Which of 10 crystals with the half-Heusler structure has a maximum zone-centre phonon frequency without LO shift of 216.3 cm⁻¹, within 3.0 cm⁻¹? The maximum zone-centre phonon frequency without LO shift is calculated with MACE-MPA-0 in MACE, one candidate at a time.

Known values of the mean atomic mass for the candidates are listed here.

\begin{tabular}{lr}
\hline
candidate & mean atomic mass (u) \\
\hline
ZnAlCo & 50.43 \\
ScPtSb & 120.60 \\
CePdSn & 121.75 \\
ScPdSb & 91.05 \\
LuNiSb & 118.47 \\
PtRhSi & 108.69 \\
PtMoSi & 106.37 \\
NiReP & 91.96 \\
ScNiSb & 75.14 \\
NbFeSb & 90.17 \\
\hline
\end{tabular}

Among crystals with the half-Heusler structure, a higher mean atomic mass mostly goes with a lower maximum zone-centre phonon frequency without LO shift, as earlier results show. The search uses this to pick candidates. The first candidate is CePdSn, with a maximum zone-centre phonon frequency without LO shift of 131.9 cm⁻¹. The value falls short of the target. A crystal with a lower mean atomic mass is next, NbFeSb with 90.17 u, and it gives 215.5 cm⁻¹. This crystal is the one sought, and the search ends.